### Finding the strain along [001] under uniaxial stress that gives HfO2 (P4_2/nmc) a prescribed density

The question to be answered is at which strain along [001] under uniaxial stress the density of HfO2 (P4_2/nmc) reaches 10.56 g/cm³, within 0.02 g/cm³. It is answered by calculations with PBEsol in VASP. The settings at which a calculation may be performed are restricted to 0, +1.5, +3 and +4.5 %.

At 0 %, the calculation yields 10.80 g/cm³. It is known that stretching a crystal usually lowers its density. With the current value too high, the setting is therefore moved to +3 %, and 10.55 g/cm³ is obtained. The result agrees with the target within the tolerance, so the search is stopped after two runs. From interpolation between the runs, the setting for exactly 10.56 g/cm³ is estimated to be about +2.88 %.